To identify which of 8 crystals of three elements reaches a longitudinal speed of sound of 6.885 km/s within 0.100 km/s, the longitudinal speed of sound is calculated candidate by candidate with PBEsol+U as implemented in VASP 6.6.1. Each candidate's mean atomic mass, already known, is given in the table below.

```
candidate             mean atomic mass (u)
TiSiO4 (I-4m2)                       23.32
FeAsI (Pmn2_1)                       85.89
ScNiP (half-Heusler)                 44.87
CuAgSe (Cmcm)                        83.46
FePI (Pmn2_1)                        71.24
HgZnTe2 (P-4m2)                     130.29
FeSbI (Pmn2_1)                      101.50
Cd2SeO (P-4m2)                       79.95
```

The choice of candidates was guided by earlier results for crystals of three elements, according to which those with a higher mean atomic mass mostly show a lower longitudinal speed of sound.

Calculation of FeAsI as the first candidate yields 4.777 km/s. The value is too low, and ScNiP, having a lower mean atomic mass of 44.87 u, is therefore examined. It gives 6.900 km/s. This crystal meets the target within the tolerance and is thus the one being looked for.